Tersoff calculations in LAMMPS 22 Jul 2025 are used to find the biaxial strain in the (010) plane that gives SiO2 (C2/c) a volume per atom of 15.72 Å³. A result within 0.04 Å³ counts as a match. Only -1.6, -0.8, 0, +0.8 and +1.6 % can be used as settings.

Starting at 0 % gives a value of 15.98 Å³. The last result was too high. The choice of the next setting follows from the fact that stretching a crystal usually gives it more volume. That setting is -1.6 %. It yields 15.62 Å³. The last two points, joined by a straight line, meet the target at about -1.16 %. The closest setting on offer is -0.8 %. There the value is 15.80 Å³. The target of 15.72 Å³ is bracketed by -1.6 % and -0.8 %. These are adjacent settings. Neither result lies within the tolerance. -0.8 % gives the closest value, 15.80 Å³. On a straight line between the two, the target is reached at about -1.16 %.

All runs described above are listed below in the order they were made.

| strain (%) | volume per atom (Å³) |
|---|---|
| 0 | 15.98 |
| -1.6 | 15.62 |
| -0.8 | 15.80 |